**Screening crystals of space group P2/c for a target minimum direct gap**

Goal: find which of 15 crystals of space group P2/c has a minimum direct gap of 2.51 eV, within 0.10 eV. The minimum direct gap is calculated for one candidate at a time with r2SCAN in VASP.

Known formation energy of the candidates, taken from earlier calculations:

```
candidate  formation energy (eV/atom)
NbInO4                          -2.56
ZnTeO4                          -1.31
SiGeO4                          -2.34
TaBi2SbO8                       -1.80
NaAuTe4                         -0.33
LaTaO4                          -3.56
ScNbO4                          -3.41
TaVBi2O8                        -2.21
WGeO4                           -1.87
LuTaO4                          -3.55
TaBi2AsO8                       -1.86
AlAgMo2O8                       -2.16
AlAgW2O8                        -2.27
LiAuTe4                         -0.33
TaInO4                          -2.66
```

For crystals of space group P2/c, earlier calculations found a smaller minimum direct gap mostly where the formation energy is higher. The next candidate is picked on that basis.

The search begins with LaTaO4, whose minimum direct gap is 4.66 eV. That is too high, so the next candidate should have a higher formation energy: WGeO4, with -1.87 eV/atom, which gives 2.38 eV. Since the value is too low, AlAgMo2O8 is tried next for its lower formation energy of -2.16 eV/atom. It gives 2.07 eV. For AlAgMo2O8 the value moved away from the target, against the rule of thumb. The formation energy alone does not decide, and the search continues. To raise the result, the next crystal has a lower formation energy: NbInO4, at -2.56 eV/atom. Its calculation gives 3.87 eV. Following a straight line through the last two results, a formation energy of about -2.26 eV/atom should fit. AlAgW2O8, with -2.27 eV/atom, is the nearest remaining and gives 2.48 eV. This is the crystal sought, and the search ends.